Finding the pressure that gives As2Se3 (C2/m) a chosen lattice parameter b

At which pressure does the lattice parameter b of As2Se3 (C2/m) reach 3.742 Å, within 0.003 Å? This section answers the question with rev-vdW-DF2 calculations in VASP. You may choose only among 0, 1.5, 3 and 4.5 GPa, since no other settings can be run.

The first run, at 0 GPa, gives 3.781 Å.

We know that pressure usually shortens the lattice parameters. With the current value too high, this points to 3 GPa as the next setting, which gives 3.742 Å. This meets the tolerance, and the search finishes.